The question is which of 10 crystals of space group R3m reaches a mean nearest-neighbour distance of 2.2286 Å, with a tolerance of 0.0200 Å. Candidates are calculated individually with LAK in VASP. For each candidate, the mean atomic mass is available in advance:

```
candidate	mean atomic mass (u)
GaAlAs2	61.6
NaGeNO	31.4
ZrHf4PC4	88.4
In2AsP	83.9
Ga2O3	37.5
ScBiO3	60.4
YSc2Ga2N5	38.8
ZrNbCN	52.5
TiSnPb2O6	67.7
Hf2Ti2WC5	69.7
```

For crystals of space group R3m, earlier results link a higher mean atomic mass with a larger mean nearest-neighbour distance in most cases. Candidates are picked on that basis.

TiSnPb2O6 is calculated first and gives 2.0913 Å.

Since the value is below the target, a crystal with a higher mean atomic mass is chosen next. This is In2AsP (83.9 u), which gives 2.6212 Å.

Joining the two most recent results by a straight line indicates a mean atomic mass of about 71.9 u. Among those left, Hf2Ti2WC5 (69.7 u) lies nearest and gives 2.2223 Å.

The value falls inside the tolerance. This is the crystal the search was for.